## A search for a target mean nearest-neighbour distance of Si3Ge2SnN8 (Pm) by adjusting the strain along [001] under uniaxial stress

Using PBE in VASP 6.6.1, we search for the strain along [001] under uniaxial stress that gives Si3Ge2SnN8 (Pm) a mean nearest-neighbour distance of 1.783 Å, within 0.001 Å. The choice is limited to -2, -1, 0, +1 and +2 %, because runs were possible only at these settings.

A first run at 0 % results in 1.786 Å. Up to this point the value was too high. It is known that stretching a crystal usually moves its atoms apart, so the search moved to -2 % and obtained 1.780 Å. From a straight line through the last two runs, the target should be reached near -1.0 %. The run at -1 %, the nearest available setting, gives 1.783 Å. The difference from the target is within the tolerance, and the search was complete after three runs.